**Finding the biaxial strain in the (111) plane at which MgO (rock salt) reaches a target band gap**

Calculations with HSE06 in VASP 6.6.1 determine at which biaxial strain in the (111) plane the band gap of MgO (rock salt) reaches 6.60 eV within 0.02 eV. Structural relaxation was carried out beforehand with PBEsol. Computations were restricted to -3.6, -2.4, -1.2 and 0 %.

The first run, at 0 %, gives 6.43 eV. The first run used an extreme setting and gave a value below the target, so only settings on one side remain. The next is −1.2 %, which gives 6.60 eV. This lies within tolerance, so the search stops after two runs.